## Adjustment of strain along [0001] under uniaxial stress to reach a specified band gap for Mo2Te3Se (P3m1)

The strain along [0001] under uniaxial stress required for the band gap of Mo2Te3Se (P3m1) to reach 0.44 eV, within a tolerance of 0.01 eV, is located by a series of rev-vdW-DF2 runs in VASP. The search was confined to the discrete settings -3, -2, -1 and 0 %.

At 0 %, a value of 0.56 eV is obtained.

The value from the first run at an extreme setting was found to be too high, which left settings on one side only. -1 % was taken next and gave 0.50 eV.

A straight line through the last two runs reaches the target at about -2.0 %. The nearest available setting, -2 %, gives 0.44 eV.

The target of 0.44 eV is thus met within the tolerance, and no further runs were required.

The runs are summarized below in chronological order.

```
strain (%)  band gap (eV)
0                    0.56
-1                   0.50
-2                   0.44
```